Using HSE06@PBE in GPAW, we calculate the band gap of 11 crystals of space group I-4 that contain tellurium one at a time until one comes to 1.5 eV, within 0.1 eV. The calculations start from structures that had already been relaxed with PBE.

Each candidate comes with a known mean atomic mass, as listed below.

```
candidate   mean atomic mass (u)
ZnCd2HgTe4                125.15
ZnGaInTe4                 108.62
CsLiTeO4                   47.35
ZnIn2Te4                  115.06
MgZnCd2Te4                103.11
Ga2HgTe4                  121.49
GaAuGeTe4                 121.39
Li2CdSiTe4                 83.10
Zn4TeSe2S                  72.39
Al2CdTe4                   96.68
GaInHgTe4                 127.93
```

For crystals of space group I-4 that contain tellurium, earlier results suggest that the band gap is mostly smaller where the mean atomic mass is higher. We let this guide the search.

Our first choice is MgZnCd2Te4. Its band gap is 1.8 eV.

Too high, so we move to a higher mean atomic mass and try ZnGaInTe4 (108.62 u). Its result is 1.5 eV.

So this is the crystal in question, and no further candidates need to be checked.